**Locating a target Fermi velocity within crystals with the half-Heusler structure**

revTPSS calculations in VASP are used to identify, among 11 crystals with the half-Heusler structure, a crystal whose Fermi velocity equals 9.0 ×10⁵ m/s within 0.3 ×10⁵ m/s. One candidate is calculated at a time.

The mean atomic mass of each candidate, known beforehand, is listed below.

```
candidate,mean atomic mass (u)
MnCoS,49
MgNiSb,68
NbNiSi,60
NbCoSb,91
MnCoTe,80
MgPdSb,84
PdPtSi,110
CdAgSb,114
PtRhSi,109
MgPtSb,114
PtIrSi,138
```

For crystals with the half-Heusler structure, it is known from earlier results that the Fermi velocity is mostly higher where the mean atomic mass is higher. This relation is applied when candidates are chosen.

1. The first candidate, PdPtSi, yields a Fermi velocity of 6.3 ×10⁵ m/s.
2. As the result is too low, PtIrSi is calculated next, its mean atomic mass of 138 u being higher. It yields 10.9 ×10⁵ m/s.
3. As the result is too high, CdAgSb is calculated next, its mean atomic mass of 114 u being lower. It yields 9.1 ×10⁵ m/s.

The search ends with CdAgSb, whose value of 9.1 ×10⁵ m/s lies within the tolerance. Three runs were performed in total.